## Matching a target effective hole mass within crystals of space group Pm that contain sulfur

The question is which of 15 crystals of space group Pm that contain sulfur reaches an effective hole mass of 0.41 mₑ, within 0.02 mₑ. Each candidate is calculated in turn, with PBEsol in GPAW 26.7.0. Earlier calculations give the band gap of each candidate. The table lists them.

| candidate | band gap (eV) |
|---|---|
| La3Lu4ScS12 | 1.79 |
| Mg3Zn3TeSe3S2 | 1.11 |
| Ga4TeSeS2 | 1.15 |
| MgCd5Se3S3 | 0.91 |
| MgZn4Hg3S8 | 0.72 |
| MgZn5Se3S3 | 1.52 |
| ZnCdHg2S4 | 0.33 |
| GaIn3S4 | 1.08 |
| Zn2Cd2Se3S | 0.86 |
| Pb2SeSO6 | 2.87 |
| Mg2Sn2SeS3 | 0.33 |
| Mg2ZnCdS3O | 1.21 |
| Ga4Tl4TeSe2S5 | 0.32 |
| Al2GaInSe2S4 | 0.73 |
| Cd4SeS3 | 0.85 |

For crystals of space group Pm that contain sulfur, earlier results link band gap and effective hole mass. A larger band gap mostly comes with a larger effective hole mass. The choice below follows this. Cd4SeS3 is calculated first. The effective hole mass is 0.27 mₑ. The result is too low. Next is a crystal with a larger band gap: GaIn3S4, with 1.08 eV. It gives 0.40 mₑ. It matches 0.41 mₑ within the tolerance. The search ends with this crystal.